For GaP (wurtzite), the share of Ga replaced by B is to be found at which the mean nearest-neighbour distance comes to 2.0745 Å ± 0.0070 Å. Each setting is calculated with PBEsol+D3 in GPAW. The possible settings for a run are limited to 0, 33.3, 50, 83.3 and 100 %, so the answer has to be found among these values.

At 0 %, the starting point, the calculation gives 2.3609 Å. The value obtained at the extreme setting used first is too high. This leaves only the settings on one side to be examined, beginning with 33.3 %, for which the calculation gives 2.0960 Å.

The last step went the right way but not far enough, so the next run is at 50 %, further on. It gives 2.0625 Å. The target of 2.0745 Å is bracketed by the neighbouring settings 33.3 % and 50 %, but it is reached by neither of them within the tolerance. The smaller deviation belongs to 50 %, with 2.0625 Å. Drawing a straight line between the two results, the target would lie at about 44 %.